# Looking through crystals that contain zinc for the right Debye temperature

Which of these 13 crystals that contain zinc has a Debye temperature of 321 K, within 10 K? We calculate the Debye temperature one candidate at a time with SevenNet-l3i5 in SevenNet 0.13.0.

Earlier calculations already give the mean nearest-neighbour distance of each candidate, listed below.

| candidate | structure | mean nearest-neighbour distance (Å) |
|---|---|---|
| ZnCuO2 | P-4m2 | 1.988 |
| ZnCd2F6 | P-3m1 | 2.250 |
| Zn2CdHg3Se6 | P3m1 | 2.602 |
| Zn2Cd2TeSe3 | Pmm2 | 2.572 |
| Zn4TeSe2S | I-42m | 2.441 |
| Zn5TeSe2S2 | Imm2 | 2.428 |
| ScZn4InO7 | P6_3/mmc | 2.010 |
| Zn3Si2GeP6 | P31m | 2.277 |
| MgZnAl4O8 | Cm | 1.909 |
| ZnCdRh4O8 | F-43m | 2.080 |
| MgZn3Cd2O6 | Cm | 2.027 |
| Zn4CdGeO6 | Cm | 1.995 |
| ScZnInO4 | R3m | 2.054 |

In earlier results for crystals that contain zinc, those with a larger mean nearest-neighbour distance have tended to show a lower Debye temperature, and we use that to choose the next candidate.

Starting with ScZn4InO7, we get a Debye temperature of 425 K. Too high. Going to a larger mean nearest-neighbour distance, we tried ZnCd2F6 (2.250 Å) and got 260 K. A linear estimate from the last two results points to a mean nearest-neighbour distance near 2.161 Å. The nearest remaining candidate is ZnCdRh4O8 (2.080 Å), which gives 300 K. To bring the value up to the target, we chose a crystal with a smaller mean nearest-neighbour distance, namely MgZn3Cd2O6 at 2.027 Å. The result is 328 K. So this is the crystal we were looking for, and the search ends after four runs.